Which share of Tl replaced by Ag gives MgTl (CsCl type) a mean nearest-neighbour distance of 3.047 Å? The tolerance is 0.010 Å. Runs with PBEsol in VASP settle this. Each run must use one of the settings 0, 25, 75 and 100 %.

The search starts at 100 %. The value there is 2.843 Å. The first setting tried was the outermost one available. The value it produced was too low. Only one direction is left open. The next run uses 25 % and returns 3.052 Å. The result matches the target of 3.047 Å within the tolerance. The search stops after two runs.